Among 11 crystals of space group C2/m, one with a band gap of 4.84 eV (tolerance 0.20 eV) is sought. Each candidate is calculated separately, PBE in GPAW 26.7.0. Before the calculations, each structure was relaxed using PBEsol. Candidates with their known mean atomic mass:

| candidate | mean atomic mass (u) |
|---|---|
| Hf4Al6AgAu | 98.4 |
| Nb2W5 | 157.9 |
| Co3Pd2PtO6 | 56.7 |
| SiO2 | 20.0 |
| Mn3Hg2O8 | 53.4 |
| SiSn3O8 | 42.7 |
| GaInSe3 | 84.3 |
| HfO2 | 70.2 |
| Zr2TiSnS8 | 50.5 |
| Zr3SiO8 | 35.8 |
| Rb3GaO3 | 53.4 |

For crystals of space group C2/m, earlier results link mean atomic mass and band gap: where the mean atomic mass is higher, the band gap is mostly smaller. This sets the order of the search.

The search starts at Nb2W5, which gives a band gap of 0.00 eV. Below target. Next is HfO2, with a lower mean atomic mass of 70.2 u: 4.96 eV. That is within the tolerance around the target of 4.84 eV, so this crystal is the answer. The search took two runs.